**Search over pressure for a chosen maximum zone-centre phonon frequency without LO shift of Ga2InAsP2 (P3m1)**

Search over pressure for Ga2InAsP2 (P3m1): the maximum zone-centre phonon frequency without LO shift should come to 367.9 cm⁻¹ within 2.0 cm⁻¹. Calculations: GFN1-xTB, tblite. Calculations can be done at 0, 2, 4 and 6 GPa only.

The first run, at 6 GPa, gives 379.6 cm⁻¹.

With the first run at one end of the range and its value too high, there is only one direction left to search. 4 GPa comes next and yields 366.8 cm⁻¹.

This meets the target within the tolerance, and no further runs are needed.

Interpolated, the setting for exactly 367.9 cm⁻¹ is about 4.17 GPa.